B7PN6 (I-4m2) and biaxial strain in the (001) plane: a step-by-step search for a wanted density

Here we search for the biaxial strain in the (001) plane that brings the density of B7PN6 (I-4m2) to 3.359 g/cm³, to within 0.005 g/cm³. Each trial is a calculation with PET-OMAD-S in UPET 0.3.1. Only 0, +0.75, +1.5 and +2.25 % are available as settings for the runs, and any answer must be chosen from among them.

At 0 %, the starting point of the search, the result is 3.468 g/cm³.

With a value that is too high, we can use what physics tells us to pick the next setting. In this case stretching a crystal usually lowers its density, which points toward +0.75 %, and that setting gives 3.431 g/cm³.

Using a straight line through the last two points, we estimate that the target lies at about +2.21 %. The run at +2.25 %, the nearest available setting, yields 3.360 g/cm³.

That result is close enough to the target, 3.359 g/cm³, and the search ends after three runs.

All the runs from this walk-through are gathered in the next table, listed from first to last.

| strain (%) | density (g/cm³) |
|---|---|
| 0 | 3.468 |
| 0.75 | 3.431 |
| 2.25 | 3.360 |